Sought is the share of Zr replaced by Sc at which ZrHfSiGe (Pmn2_1) has a mean nearest-neighbour distance of 2.6134 Å, within 0.0008 Å. Calculations with PBEsol in VASP are used. Calculations can be carried out only at 0, 25, 50, 75 and 100 %.

The calculation at 0 % yields 2.6207 Å. The opening run at the outermost setting gave too high a value. The search was accordingly continued on the only side left, with 50 %, for which 2.6109 Å was obtained. The results at 0 % and 50 % bracket the target. The next run, at 25 %, gives 2.6130 Å. With this, 2.6134 Å is matched within the tolerance after three runs, and the search is closed.